## Determination of the share of Nb replaced by Ta that yields a prescribed density in Nb (Fd-3m)

A sequence of runs with r2SCAN in GPAW 26.7.0 is carried out to identify the share of Nb replaced by Ta at which the density of Nb (Fd-3m) equals 8.3 g/cm³ within 0.4 g/cm³. The settings considered here are restricted to 0, 16.7, 50, 83.3 and 100 %.

At 100 %, a value of 16.1 g/cm³ is obtained. The first calculation used the setting at one end of the range and gave a value above the target. The search was accordingly restricted to the remaining side, where 83.3 % yielded 14.8 g/cm³. The last step went in the right direction but not far enough, so 16.7 % is tried next. It gives 9.6 g/cm³. From a straight line through the two most recent results, the target is expected at about 0 %. The run is made at 0 %, the nearest available setting, and gives 8.2 g/cm³. The result is therefore sufficiently close to the target of 8.3 g/cm³, and no further runs were needed.